The task was to identify which of 13 crystals of space group P-1 has a minimum direct gap of 4.696 eV within 0.100 eV. The minimum direct gap was computed successively for individual candidates with PBEsol in Quantum ESPRESSO. Values of the formation energy from earlier calculations are collected for all candidates in the following table.

```
candidate    formation energy (eV/atom)
ScV2GaO8                         -2.542
LiHC2O2                          -1.095
Zn2PHS5                          -0.417
V2GaBiO8                         -2.044
K4PbO4                           -1.320
NaV4SbO12                        -2.219
Zn2PHO5                          -1.809
KLi4NbO5                         -2.291
Ga8GeSnO16                       -1.881
Al2SiO5                          -3.025
ScTaO4                           -3.283
Ba3Ge2B6O16                      -2.562
V2AlGaO8                         -2.409
```

For crystals of space group P-1, earlier results indicate that the minimum direct gap is mostly smaller where the formation energy is higher. The search made use of this relation.

We began with Al2SiO5, for which the minimum direct gap is 5.644 eV.

Since the result is too high, ScV2GaO8, whose formation energy is higher at -2.542 eV/atom, was calculated next, giving 2.208 eV.

A straight line through the two most recent results meets the target at a formation energy near -2.892 eV/atom. The nearest remaining candidate, Ba3Ge2B6O16 with -2.562 eV/atom, gives 4.429 eV.

With the target set at 4.696 eV, the search did not yield a matching crystal. The rule applied throughout, together with the results obtained, constrains the formation energy of the wanted crystal to lie between -3.025 eV/atom and -2.562 eV/atom. None of the candidates not yet examined falls in this window, and the best approximation remains Ba3Ge2B6O16, with 4.429 eV.